### Target ionisation energy: candidates among films with (010) faces

Using GPAW with HSE06@PBE, we calculate the ionisation energy of 10 films with (010) faces one by one until one comes to 4.6 eV, within 0.1 eV. The crystal structures had been relaxed with PBEsol before these calculations. Earlier calculations already provide the band gap for every candidate, listed here.

```
candidate           crystal structure                     film  band gap (eV)
Ge3Sn3Te3SeS2(010)                 Cm                   18.6 Å           0.78
AlGa2InS6(010)                     Cm                    3.7 Å           2.46
NaHO(010)                      P2_1/m                    5.1 Å           4.11
CdGeSnO4(010)                       –  10 Å, Ge at the surface           2.29
AlGa2In3As3P3(010)                 Cm                    6.1 Å           1.00
SiSn(010)                        Amm2         16.9 Å, H-capped           1.31
Ge2BiSbTe5(010)                    Cm                   12.1 Å           1.02
SiO2(010)                          Cc                   13.1 Å           3.57
Ge5Te4S(010)                       Cm                    6.1 Å           0.81
NaLiY2Se4(010)                   C2/m                   10.1 Å           2.46
```

In earlier results for films with (010) faces, the band gap and the ionisation energy mostly rose together, with a larger band gap matching a higher ionisation energy. This informs which candidate comes next.

1. The first candidate is AlGa2In3As3P3(010), and its ionisation energy comes out as 5.6 eV.
2. This is too high, so the next candidate has a smaller band gap: Ge3Sn3Te3SeS2(010), with 0.78 eV. It gives 4.7 eV.

This is within the tolerance, so this crystal is the one sought.